# What biaxial strain in the (0001) plane gives MgZn2O3 (P3m1) the strain normal to the plane we want?

The aim is to find the biaxial strain in the (0001) plane that gives MgZn2O3 (P3m1) a strain normal to the plane of 1.38 %, within 0.30 %. This is worked out with a series of calculations using PBEsol in VASP 6.6.1. Only -2.4, -1.2, +1.2 and +2.4 % are available as settings for the runs.

At +1.2 %, the first calculation comes out at -1.34 %. With the current value too low, we can use a simple physical fact. A crystal that is stretched in a plane usually gets thinner across it. Following this, the search moves to -2.4 % and obtains 2.44 %. The linear estimate from the last two runs is about -1.4 %. The nearest setting to that is -1.2 %, and the run there gives 1.25 %. This meets the target of 1.38 % within the tolerance, so no further runs are needed. In all, the search took three runs.